Calculations with PET-MAD-S 1.6 in UPET 0.3.1 were used to determine the biaxial strain in its plane at which PtSnSe4 (single layer) attains a mean nearest-neighbour distance of 2.544 Å, within 0.001 Å. Only the settings -2, -1, 0, +1 and +2 % are accessible in the present set of runs.

We started at 0 %, which gives 2.558 Å.

At this stage the result was too high. It is known that stretching a crystal usually moves its atoms apart, so −2 % was chosen next, giving 2.544 Å. The result agrees with the target of 2.544 Å within the tolerance, so the search stopped here.